Target: volume per atom of 33.231 Å³, within 0.400 Å³, among 8 crystals of four elements. Method AM05, program SIESTA, one candidate per run.

Known mean atomic masses of the candidates:

| candidate | structure | mean atomic mass (u) |
|---|---|---|
| GaIn5Sb5As | Cm | 110.63 |
| SrCaSn2O6 | P4/mmm | 46.11 |
| Sc2GaInO6 | R-3 | 37.04 |
| MgTiBi2O6 | R3 | 58.61 |
| LaTiSO2 | P4/mmm | 50.17 |
| Al2GaInN4 | P-4m2 | 36.82 |
| AlGa2AsP2 | P3m1 | 50.55 |
| Hf2Ti2CN | P2 | 79.79 |

Among crystals of four elements, earlier results indicate that a higher mean atomic mass mostly goes with a larger volume per atom. The choice of candidates was guided by this.

1. The search begins with SrCaSn2O6, which gives 13.515 Å³.
2. Below target, hence a candidate with a higher mean atomic mass: GaIn5Sb5As (mean atomic mass 110.63 u) gives 33.233 Å³.

With this result the search ends, since this crystal is the one being looked for.